The runs below seek the biaxial strain in the (001) plane at which GaAg6Bi (Pmm2) has a mean nearest-neighbour distance of 2.8954 Å, within 0.0010 Å. All of them were carried out with PBE in VASP. Because runs are possible only at -2.25, -1.5, -0.75 and 0 %, any setting outside this list lies beyond what the data set can address.

Starting at -1.5 %, the value obtained is 2.9072 Å. The value so far was too high, and since stretching a crystal usually moves its atoms apart, the search moved to -2.25 %, which gave 2.8947 Å. That result lies close enough to the target of 2.8954 Å, and no further runs were needed. By interpolation between the calculated points, the value would be exactly 2.8954 Å at about -2.208 %.